Strain along [111] under uniaxial stress as a means of setting the uniaxial stress of Ni20Sn3B6 (Fm-3m)

The question addressed here is what strain along [111] under uniaxial stress gives Ni20Sn3B6 (Fm-3m) a uniaxial stress of -8.047 GPa, allowing a deviation of 0.700 GPa. It is answered by calculations with r2SCAN in VASP. Runs can be carried out at -3, -1.5, +1.5 and +3 % and at no other settings.

The first run, at +3 %, gives 6.523 GPa. So far the value is too high. It is known that more stretching needs more tensile stress. The search therefore continues with +1.5 %, and the result is 3.492 GPa. A straight line through the last two runs reaches the target at about -4.2 %. The nearest available setting, -3 %, gives -8.007 GPa. This value meets the target within the tolerance, and the search is therefore complete.